Solution sheet: elastic constant C12 of crystals of space group P-62m

Among 14 crystals of space group P-62m, which one has an elastic constant C12 of 86.95 GPa, within 10.00 GPa? Calculations with PBEsol in the unnamed plane-wave code check one candidate at a time.

The mean nearest-neighbour distance of every candidate is known from earlier calculations. Here they are.

| candidate | mean nearest-neighbour distance (Å) |
|---|---|
| TiNiSi | 2.3753 |
| NbMoSi | 2.5483 |
| ScTi5 | 2.8625 |
| ThAlRh | 2.7808 |
| ScNiGe | 2.5426 |
| Al2Ir | 2.5693 |
| Fe6Si2B | 2.2331 |
| W6Si2Ge | 2.5757 |
| GaFe6Ge2 | 2.4298 |
| BaLiP | 2.9894 |
| TiTaSi | 2.5545 |
| BaCl2 | 3.1076 |
| TiNiGe | 2.4484 |
| Ta2RuN3 | 2.0523 |

The rule for crystals of space group P-62m is simple. A larger mean nearest-neighbour distance mostly comes with a lower elastic constant C12. So mean nearest-neighbour distance guides the search.

We begin with W6Si2Ge and get 322.74 GPa. This is too high, so we need a larger mean nearest-neighbour distance. BaCl2 has 3.1076 Å. Its result is 32.29 GPa. The last two results give a straight line. The target lies at a mean nearest-neighbour distance of about 3.0075 Å. Of the candidates left, BaLiP is closest (2.9894 Å). It gives 33.47 GPa. The value is too low. A smaller mean nearest-neighbour distance should help, so we try ScTi5 (2.8625 Å). It gives 70.31 GPa. Linear estimate for the mean nearest-neighbour distance: about 2.8052 Å. Nearest remaining candidate: ThAlRh, with 2.7808 Å. Result: 82.27 GPa. This is the crystal we were looking for.